**Ba2LaTaO6 (R-3): adjusting pressure to reach a chosen lattice parameter a**

Goal: find the pressure at which the lattice parameter a of Ba2LaTaO6 (R-3) reaches 6.1021 Å, within 0.0080 Å. We run PBE calculations in Quantum ESPRESSO. We can run the calculations only at 0, 4, 8 and 16 GPa.

First run at 0 GPa: 6.1951 Å.

The current value is too high. Because pressure usually shortens the lattice parameters, the search continues with 8 GPa and gets 6.0970 Å.

The value is close enough to 6.1021 Å, so the search closes after two runs.